The target is a transverse strain of 0.25 % for GaAs (zinc blende), with a tolerance of 0.05 %. The setting varied is strain along [110] under uniaxial stress. Each run is an rSCAN calculation in GPAW. Calculations can be run at -2.4, -1.2, +1.2 and +2.4 % and at no other settings.

First run: -0.55 % at +2.4 %. A value that is too low calls for a change of setting. It is known that a crystal that is stretched in one direction usually shrinks across it. This points to -1.2 %. With -1.2 %, the value is 0.27 %.

The result meets the target within the tolerance. No further runs are needed. Interpolating between runs gives about -1.11 % for exactly 0.25 %.